Selecting from crystals of space group R-3m by density

We search among 13 crystals of space group R-3m for one with a density of 3.965 g/cm³ within 0.100 g/cm³, computing one candidate after the other with rigid-ion Morse in LAMMPS 22 Jul 2025. For each candidate, the mean atomic mass is already known:

| candidate | mean atomic mass (u) |
|---|---|
| Ca4ZnO5 | 31 |
| Zn2Ni3O5 | 39 |
| MgZn3Ge2O8 | 35 |
| Mg4Zn3O7 | 29 |
| NiO | 37 |
| SnSiO4 | 35 |
| MnCoO2 | 36 |
| MgZn3Sn2O8 | 42 |
| Mg3ZnO4 | 25 |
| CrFe3Co2O8 | 33 |
| Zr3GeO8 | 40 |
| Mg6ZnO7 | 23 |
| CuScO2 | 35 |

Earlier results for crystals of space group R-3m show that those with a higher mean atomic mass mostly have a higher density. We use this to guide the choice. We start with MgZn3Sn2O8, which gives 6.134 g/cm³. That is too high, so we take a crystal with a lower mean atomic mass: CrFe3Co2O8, with 33 u. It gives 5.326 g/cm³. The value lies above the target, so the next candidate has a lower mean atomic mass: Mg3ZnO4 at 25 u, giving 4.464 g/cm³. Since the value is too high, we choose Mg6ZnO7, with a lower mean atomic mass of 23 u, and obtain 4.053 g/cm³. That matches the target 3.965 g/cm³ within the tolerance, and the search stops at this crystal after four runs.